# Finding the biaxial strain in the (11-20) plane at which ZnSnO3 (R3c) reaches a target band gap

Which biaxial strain in the (11-20) plane gives ZnSnO3 (R3c) a band gap of 2.95 eV, to within 0.01 eV? This is determined by calculations with HSE06 in VASP 6.6.1. The available settings are -0.75, 0, +0.75 and +1.5 %, and runs at any other setting are not possible.

The search begins at −0.75 %, which gives 3.20 eV. The value from the first run, taken at a range limit, exceeds the target. The search continues on the one open side with +0.75 %, which gives 3.05 eV. A straight line through the last two runs reaches the target at about +1.75 %. The nearest available setting is +1.5 %, which gives 2.95 eV. This matches the target within tolerance. Three runs in total.

The table lists every run above in the order of execution.

| strain (%) | band gap (eV) |
|---|---|
| −0.75 | 3.20 |
| 0.75 | 3.05 |
| 1.5 | 2.95 |